# Setting the share of Ta replaced by Cr to reach a target lattice parameter b in Ta2O5 (Pmmn)

The aim was a lattice parameter b of 12.8119 Å for Ta2O5 (Pmmn), within 0.0200 Å, by varying the share of Ta replaced by Cr. Calculations used PBEsol in the unnamed code. Only 0, 6.25, 12.5 and 25 % are available as settings for the runs.

We started at 6.25 %. This gives 12.8837 Å. Too high. The next run, at 12.5 %, shows which way to go: it gives 12.7637 Å. Neither 6.25 % nor 12.5 % gives a result within the tolerance, although the two settings are neighbours and the target of 12.8119 Å lies between their results. The best result is 12.7637 Å, for 12.5 %. A straight line through both results reaches the target at roughly 10.0 %.